### Target density among crystals that contain silicon

The aim is to find a crystal among 10 crystals that contain silicon whose density is 4.67 g/cm³, accurate to 0.08 g/cm³. Candidates are run one at a time with vdW-DF in SIESTA.

The following table lists the candidates together with their mean atomic mass, known beforehand.

```
candidate    structure  mean atomic mass (u)
Si3N4           P6_3/m                  20.0
ZrSiO4        I4_1/amd                  30.6
Mg8Si3Ge         Pm-3m                  29.3
SiC             P6_3mc                  20.0
SiO2            P3_221                  20.0
Rb2SiF6          Fm-3m                  34.8
MoSi2C3           P3m1                  31.4
TiSiO4            Cmmm                  23.3
ZrSiS           P4/nmm                  50.5
Co2Ni2Si3Ge         Pm                  49.0
```

The choice is guided by earlier results for crystals that contain silicon, in which candidates with a higher mean atomic mass mostly have a higher density.

We start with TiSiO4, which gives 4.04 g/cm³. Since the value is too low, a crystal with a higher mean atomic mass comes next. That is Mg8Si3Ge, at 29.3 u, and it yields 2.18 g/cm³. Contrary to the rule of thumb, Mg8Si3Ge takes us further from the target. The mean atomic mass evidently does not decide everything, and we carry on. Since the value is too low, a crystal with a higher mean atomic mass comes next. That is ZrSiS, at 50.5 u, and it yields 4.68 g/cm³. That makes this the crystal we were after, and the search is complete.